The target is a uniaxial stress of 4.567 GPa for Ba2ZrPbO6 (P4/mmm), with a tolerance of 0.600 GPa. We vary the strain along [001] under uniaxial stress and compute each setting with PBEsol in VASP. We restrict the calculations to the settings -3, -1.5, +1.5 and +3 %, since the setup admits no others.

We start at +1.5 % and obtain 3.347 GPa.

So far the value is too low. We know that more stretching needs more tensile stress. The next run therefore uses +3 % and returns 6.226 GPa.

The search ends without a match. Settings +1.5 % and +3 % sit next to each other and their results enclose 4.567 GPa, yet both miss the tolerance. The nearer one is +1.5 % at 3.347 GPa. Interpolating linearly between them gives roughly +2.1 %.